## Finding the strain along [100] under uniaxial stress at which Si3Ge3N8 (C2) reaches a target volume per atom

For Si3Ge3N8 (C2), a volume per atom of 10.395 Å³ is wanted, within 0.005 Å³. The strain along [100] under uniaxial stress that gives it is found from PET-MAD-S 1.6 calculations in UPET. Only the settings -1, -0.5, 0, +0.5 and +1 % are available for runs.

At -0.5 %, a first value of 10.318 Å³ is obtained. The present value is too low. The side to search is set by a known relation: stretching a crystal usually gives it more volume. Accordingly 0 % is used. It yields 10.343 Å³. The target is placed at about +1.04 % by a straight line through the last two runs. The run at +1 %, the nearest setting, gives 10.395 Å³. The result is close enough to 10.395 Å³, and the search is complete.